Target: a maximum atomic spin moment of 1.36 μB for SrRuO3 (cubic perovskite), within 0.02 μB. Parameter: pressure. Method: PBE in VASP 6.6.1. Settings other than 0, 3, 6 and 12 GPa cannot be run.

A first calculation at 0 GPa yields 1.43 μB.

Starting from an end setting gave a result that is too high. The search therefore proceeds in the one direction left open, to 3 GPa, where the result is 1.35 μB. This meets the target of 1.36 μB within the tolerance, and the search stops here.